## Matching a wanted ionisation energy within films with (100) faces that contain oxygen: a computational search

This search covers 10 films with (100) faces that contain oxygen and targets an ionisation energy of 7.2 eV within 0.1 eV. The ionisation energy is calculated for each candidate in turn, with HSE06@PBE in GPAW. The crystal structures were relaxed beforehand with PBEsol.

We start from the band gap of the candidates, as found in earlier calculations.

| candidate | crystal structure | film | band gap (eV) |
|---|---|---|---|
| Hf5Se2O8(100) | – | 12 Å, Se at the surface | 1.3 |
| NbGaO4(100) | C2/m | 17.9 Å | 5.4 |
| BAsO4(100) | I-4 | 9.0 Å | 5.0 |
| Zn2GeSn2O8(100) | C2/m | 15.6 Å | 3.4 |
| LiInO2(100) | I4_1/amd | 8.7 Å | 3.3 |
| CdSO4(100) | Pmn2_1 | 13.0 Å | 4.9 |
| Ta3P3Se2O13(100) | – | 10 Å, Se at the surface | 2.0 |
| Hf3S2O4(100) | – | 8 Å, S at the surface | 2.7 |
| GaNO4(100) | I-4 | 4.5 Å | 5.2 |
| Li2SnO3(100) | Cmc2_1 | 5.0 Å | 4.1 |

Earlier results for films with (100) faces that contain oxygen show that those with a larger band gap mostly have a higher ionisation energy, which guides our choice among them.

Starting with Hf5Se2O8(100), we obtain an ionisation energy of 5.7 eV.

Since the value falls short, we try Hf3S2O4(100), whose band gap is larger at 2.7 eV. It gives 7.2 eV.

This is the crystal we were after, which completes the search.